## The maximum zone-centre phonon frequency without LO shift of crystals that contain nitrogen and the choice of a candidate

This search covers 8 crystals that contain nitrogen. The target is a maximum zone-centre phonon frequency without LO shift of 702 cm⁻¹, within 10 cm⁻¹, calculated with PBEsol in the unnamed code for one candidate at a time.

The table below lists the mean nearest-neighbour distance for each candidate, taken from earlier calculations.

```
candidate  structure  mean nearest-neighbour distance (Å)
GaIn4N5         R-3m                                 2.27
Si5GeN8         R-3m                                 1.82
HfCdN2      I4_1/amd                                 2.21
ZrTiMoN3        Imm2                                 2.13
ZrTaNb2N4      P-6m2                                 2.19
WMoN2          P-3m1                                 2.16
Y3Sc4N7         R-3m                                 2.30
Si2GeN4       P2_1/m                                 1.75
```

Among crystals that contain nitrogen, a larger mean nearest-neighbour distance has in earlier results mostly gone with a lower maximum zone-centre phonon frequency without LO shift. The search makes use of this.

The calculation for GaIn4N5, the first candidate, gives a maximum zone-centre phonon frequency without LO shift of 559 cm⁻¹.

The value lies below the target. The next candidate has a smaller mean nearest-neighbour distance: ZrTiMoN3, at 2.13 Å, which gives 562 cm⁻¹.

The result falls short of the target, so the search turns to a smaller mean nearest-neighbour distance. With Si5GeN8, whose mean nearest-neighbour distance is 1.82 Å, the value is 928 cm⁻¹.

Status: no match. Wanted mean nearest-neighbour distance: between 1.82 Å and 2.13 Å, as inferred from the results so far and the search rule. Untried candidates in that range: none. Closest result: ZrTiMoN3, 562 cm⁻¹.